At which biaxial strain in the (110) plane does the mean nearest-neighbour distance of RuO2 (rutile) come to 1.9417 Å, within 0.0006 Å? Runs with MS-B86bl in VASP were made to find out. Only the settings -0.5, 0, +0.5 and +1 % were available for the runs.

A first run at 0 % gave 1.9459 Å.

With the value so far too high, the search moved to the side indicated by the physics, because stretching a crystal usually moves its atoms apart. The run at -0.5 % gave 1.9417 Å.

The result fell within the tolerance, and no further runs were needed.